A search was undertaken among 14 crystals of four elements for a mean nearest-neighbour distance of 2.334 Å, within 0.020 Å. Candidates are treated individually, with PBEsol in the unnamed code. The search can draw on the mean atomic mass, which is known for each candidate and listed below.

| candidate | structure | mean atomic mass (u) |
|---|---|---|
| HfMoSi2C4 | P3m1 | 47.3 |
| CrMoGe2S2 | P2/m | 59.6 |
| LuYAl2O6 | Pmma | 41.4 |
| AlIn2SbN4 | I-4 | 54.3 |
| Sr2TaAlO6 | Fm-3m | 47.9 |
| Ti4Co4SbAs3 | P-43m | 64.5 |
| KLuCdH6 | P3m1 | 36.9 |
| Ta5Nb3C2N2 | Pm | 103.0 |
| Al3BAs2P2 | Fmm2 | 37.9 |
| AlIn2Sb2As | Imm2 | 95.8 |
| LuYSi2O7 | C2 | 39.3 |
| Cu6I3Br2F | P31m | 78.4 |
| TiGeTeO2 | I4mm | 56.0 |
| HfTi2CN2 | I4mm | 52.4 |

The choice among the candidates draws on earlier results for crystals of four elements, in which those with a higher mean atomic mass mostly also have a larger mean nearest-neighbour distance.

The search started from HfTi2CN2, for which the calculated mean nearest-neighbour distance is 2.102 Å. Because the result is too low, a candidate with a higher mean atomic mass followed, namely Cu6I3Br2F with 78.4 u. The calculated value is 2.336 Å. The result matches the target of 2.334 Å, so this is the crystal that was looked for.